This search goes through 8 crystals that contain niobium to find one with a maximum zone-centre phonon frequency without LO shift of 217.2 cm⁻¹ within 20.0 cm⁻¹. The calculations use PET-MAD-S 1.6 in UPET, one crystal at a time.

Known values of the mean atomic mass for the candidates are collected in this table.

| candidate | structure | mean atomic mass (u) |
|---|---|---|
| TaNbVN3 | P-6 | 61.14 |
| NbMoCN | R3m | 53.72 |
| NbPtRh2 | P4/mmm | 123.45 |
| Ta5Nb | P2/m | 166.28 |
| Zr2Nb3N5 | R-3m | 53.12 |
| Ta2NbRu3 | P4/mmm | 126.34 |
| Ti7Nb | Im-3m | 53.50 |
| Ta2NbWO8 | Imm2 | 63.89 |

The choice of candidates is guided by earlier results for crystals that contain niobium, in which a higher mean atomic mass mostly came with a lower maximum zone-centre phonon frequency without LO shift.

For Ta5Nb, the first crystal calculated, the result is 159.2 cm⁻¹. That is below the target, so we choose Ta2NbRu3, whose mean atomic mass of 126.34 u is lower. It gives 176.7 cm⁻¹. To bring the value up, we go to a lower mean atomic mass. The candidate NbPtRh2, at 123.45 u, gives 209.2 cm⁻¹. Since this is within the tolerance of the target, no further crystals need to be examined.